Setting the mean nearest-neighbour distance of B2SbAs (P-4m2) through the pressure

Take B2SbAs (P-4m2). We change its pressure until the mean nearest-neighbour distance is 2.079 Å, within 0.003 Å. The calculations are PBEsol, done in Quantum ESPRESSO 7.5. The catch is that runs exist for 0, 4, 8 and 12 GPa and for nothing in between.

We start at 0 GPa. The result is 2.140 Å. Right now we are too high. From physics, pressure usually brings the atoms closer together. So the next run should use 8 GPa. That run gives 2.098 Å. Draw a straight line through the last two runs. It hits the target at about 11.6 GPa. The nearest setting we can use is 12 GPa, and it gives 2.080 Å. This meets the target 2.079 Å within the tolerance. No more runs are needed.